### Finding a crystal with a chosen ionisation energy among single layers

Which of 12 single layers had an ionisation energy of 6.6 eV, within 0.1 eV? To find out, we calculated the ionisation energy of one candidate at a time, using SCAN in GPAW. The structures used here came from an earlier relaxation with PBE. We began by looking up the band gap of each candidate, which earlier calculations had already provided. These values are collected here.

| candidate | band gap (eV) |
|---|---|
| Pb2SO | 1.5 |
| GeTe | 0.9 |
| CdHgI4 | 1.6 |
| MoTe2 | 1.2 |
| CdSnI4 | 2.2 |
| InTe | 1.6 |
| Ge4Te3S | 0.9 |
| SnPS3 | 1.8 |
| SiPS3 | 1.7 |
| GaS | 2.8 |
| Pt3Se4S2 | 1.8 |
| MnBiSbTe4 | 0.6 |

From earlier results we knew that, for single layers, the ionisation energy mostly rose with the band gap. So when we needed a higher ionisation energy, we looked at candidates with a larger band gap.

The first candidate was Ge4Te3S, and its ionisation energy came out as 4.5 eV.

We were below the target. Following the rule of thumb, we tried CdSnI4, whose band gap of 2.2 eV is larger. The result was 6.1 eV.

A straight line through the last two results put the target at a band gap of about 2.6 eV. Of the candidates left, GaS came nearest (2.8 eV), and it gave 6.6 eV.

The value lay within the tolerance, so this crystal was the one, and the search was complete after three runs.